Goal: find among 10 crystals that contain indium one with an elastic constant C13 of 107.82 GPa within 3.00 GPa. Candidates are calculated one after another using MACE-MPA-0 in MACE 0.3.16. For each candidate, the volume per atom is already known from earlier calculations. The values are:

```
candidate            volume per atom (Å³)
In3AgSb2Se2 (P-4m2)                 32.62
Al2GaIn2As5 (R3m)                   25.79
YGaIn2O6 (P-6m2)                    13.64
InAuSb2 (P3m1)                      32.86
Al3Ga4InAs8 (R3m)                   24.29
InFeO3 (R32)                        11.94
In2ICl (P4/mmm)                     39.62
Ga3InSb4 (R3m)                      31.37
Na2Li4InSb (R-3m)                   20.97
YIn2N3 (P-3m1)                      13.71
```

Among crystals that contain indium, a larger volume per atom mostly goes with a lower elastic constant C13. This is known from earlier results. The search uses it to pick candidates.

YGaIn2O6 is calculated first. It gives 91.22 GPa. That is too low. Next comes a crystal with a smaller volume per atom: InFeO3, at 11.94 Å³. It gives 108.08 GPa. This crystal fits. The search is complete after two runs.